## Films with (11-20) faces that contain sulfur: locating a target ionisation energy

Exercise: which of 11 films with (11-20) faces that contain sulfur has an ionisation energy of 6.18 eV, within 0.04 eV? The ionisation energy is calculated one candidate at a time with PBE in VASP 6.6.1.

For each candidate, the band gap from earlier calculations is:

```
candidate          crystal structure                   film  band gap (eV)
Cd5SeS4(11-20)                   R3m                  6.3 Å          1.689
BaAg2S2(11-20)                 P-3m1                  6.6 Å          1.159
MgHg4S5(11-20)                   R3m                  4.2 Å          1.526
MgPbSeS(11-20)                   R3m                  4.0 Å          2.488
Cd2SeS(11-20)                   R-3m                  8.0 Å          0.266
Zn5TeSe2S2(11-20)                R3m                  8.1 Å          1.833
ZnCd2S3(11-20)                  P3m1                  6.1 Å          1.920
Cu3AuSO(11-20)                   R3m                  9.8 Å          0.827
Zn3Cd2S5(11-20)                  R3m                  6.0 Å          2.165
Zn3CdS4(11-20)                     –  8 Å, S at the surface          2.279
MgZn4SeS4(11-20)                 R3m                  5.9 Å          2.605
```

The choice is guided by a trend seen in earlier results for films with (11-20) faces that contain sulfur: a larger band gap mostly comes with a higher ionisation energy. We begin with ZnCd2S3(11-20) and obtain 5.94 eV. The result falls short of the target. We therefore choose Zn3Cd2S5(11-20), whose band gap is larger (2.165 eV), and obtain 6.09 eV. A linear estimate based on the last two runs points to a band gap of about 2.312 eV. Zn3CdS4(11-20), at 2.279 eV, is the nearest remaining choice and gives 6.17 eV. This crystal is the one sought, and the search ends.